# Screening crystals that contain tantalum for a wanted minimum direct gap

The task is to pick, from 12 crystals that contain tantalum, a crystal whose minimum direct gap is 0.42 eV, within 0.08 eV. The minimum direct gap is computed with LDA in GPAW 26.7.0, one candidate after another. Before these calculations, the structures had been relaxed with a different method, PBE+D3(BJ). As a guide, the mean atomic mass of all candidates is listed here.

```
candidate   structure  mean atomic mass (u)
TaPBr8           P2/m                 85.12
Ta2PdBr3N3         Cm                 83.34
TaReMo2S8        Pmm2                 67.96
KYTaInO6         P4mm                 51.98
KYTaBiO6         P4mm                 61.39
YTaBr2Cl6          P1                 64.24
TaBiBr8          P2/m                102.92
TaSbBr8          P2/m                 94.19
ScTaCl8            P2                 50.95
TaBiC2            R3m                103.49
TaAsBr8          P2/m                 89.51
KYScTaO6         P4mm                 44.99
```

Earlier results for crystals that contain tantalum suggest that a higher mean atomic mass usually goes with a smaller minimum direct gap, and we use that to guide the choice. For the first calculation I took TaAsBr8. The result is 0.53 eV. Too high, so the next choice is TaSbBr8, whose mean atomic mass is higher at 94.19 u. The result is 0.40 eV. That is within tolerance, so this crystal is the answer to the search.